**Targeting a given ionisation energy within films that contain tin**

The candidates are 11 films that contain tin, and the target is an ionisation energy of 6.937 eV, within 0.100 eV. Calculations with PBE in VASP treat them one at a time. Earlier calculations give the mean nearest-neighbour distance of each candidate, listed in the table below.

| candidate | crystal structure | film | mean nearest-neighbour distance (Å) |
|---|---|---|---|
| CdSnBiP(11-20) | R3m | 8.9 Å | 2.62 |
| TiSnO4(010) | Cmmm | 10.1 Å | 1.98 |
| GeSnTeSe(11-20) | R3m | 6.4 Å | 2.67 |
| Sn2Sb2Se5(010) | Cm | 5.9 Å | 2.66 |
| MgSnO2(100) | P4/nmm | 7.8 Å | 2.03 |
| MgSnO3(0001) | R-3 | 19.0 Å | 2.04 |
| MgSnS2(110) | P4/mmm | 5.6 Å | 2.55 |
| ZnSnO3(0001) | R-3 | 9.5 Å | 2.00 |
| PtSnSe4(110) | Imma | 5.4 Å | 2.50 |
| Hf2Sn3O10(110) | – | 7 Å, Hf at the surface | 2.00 |
| Si2SnC3(100) | Imm2 | 8.1 Å | 1.89 |

Earlier results for films that contain tin show that those with a larger mean nearest-neighbour distance mostly have a lower ionisation energy, and this guides the choice of candidates.

GeSnTeSe(11-20) comes first and gives 4.724 eV. A value that is too low calls for a smaller mean nearest-neighbour distance, so TiSnO4(010), whose mean nearest-neighbour distance is 1.98 Å, is calculated next, giving 7.105 eV. Joining the last two points by a straight line gives about 2.03 Å as the mean nearest-neighbour distance for the target. Among those left, MgSnO2(100) at 2.03 Å is nearest, with a result of 4.420 eV. Since the result falls short of the target, the next choice is ZnSnO3(0001), whose mean nearest-neighbour distance of 2.00 Å is smaller. It yields 6.869 eV. This is the crystal that matches 6.937 eV, found after four runs.